# Determination of the biaxial strain in the (0001) plane that sets the basal-plane lattice thermal conductivity at 300 K of B6O (R-3m)

For B6O (R-3m), the biaxial strain in the (0001) plane is varied until the basal-plane lattice thermal conductivity at 300 K equals 226.20 W/(m K) within 3.00 W/(m K). Each run uses PET-OMAD-S in UPET. Only the settings -3, -2, -1 and 0 % are accessible to the calculations.

The first run, at -3 %, gives 254.35 W/(m K).

Because the starting setting lies at the edge of the range and its result is too high, the remaining settings all lie on one side. Of these, -1 % is run next and yields 226.08 W/(m K). This is within the tolerance of the target, and the search stops after two runs.